For Zr (hcp), which pressure brings the volume per atom to 22.5 Å³, within 0.1 Å³? We calculate it with PBEsol, using the unnamed code. Any run has to use one of 0, 2, 4 and 6 GPa. Settings in between are not available.

The first calculation is at 2 GPa, and it gives 22.0 Å³. We are too low at the moment. We know that pressure lowers the volume per atom. That points to 0 GPa, which gives 22.5 Å³. This is close enough to 22.5 Å³, within the tolerance. The search ends after two runs.